# Finding the pressure that gives Ta2O5 (I4/mmm) its target density

The question for Ta2O5 (I4/mmm) is at which pressure its density reaches 5.71 g/cm³, within 0.02 g/cm³. We answer it with PBEsol calculations in Quantum ESPRESSO 7.5. The settings available for runs are 0, 2.5, 5 and 10 GPa, and only those.

First up is 0 GPa, giving 5.62 g/cm³. So far the result is too low. We know that pressure raises the density, so that points to 5 GPa as the next setting. It gives 5.81 g/cm³.

From the last two runs, a linear estimate lands at about 2.4 GPa. The closest setting we can use is 2.5 GPa. Result: 5.71 g/cm³. That is inside the tolerance, so the search stops here after three runs.

The runs described above are gathered in the following table, listed in the order they were run.

| pressure (GPa) | density (g/cm³) |
|---|---|
| 0 | 5.62 |
| 5 | 5.81 |
| 2.5 | 5.71 |